Target volume per atom of BP (zinc blende): scan over biaxial strain in the (110) plane

We searched for the biaxial strain in the (110) plane that brought the volume per atom of BP (zinc blende) to 10.90 Å³, within 0.05 Å³, using LDA calculations in GPAW. The available settings were -2.4, -1.2, 0, +1.2 and +2.4 %, and no runs were made at other values.

The first run, at 0 %, gave 11.32 Å³. So far the value had been too high. It is established that stretching a crystal usually gives it more volume, so −1.2 % was chosen for the next run, and it gave 11.09 Å³.

The last two runs, joined by a straight line, pointed to about −2.2 %. The next run was therefore made at −2.4 %, the nearest available setting, and gave 10.87 Å³. That result was close enough to 10.90 Å³, so the search stopped after three runs.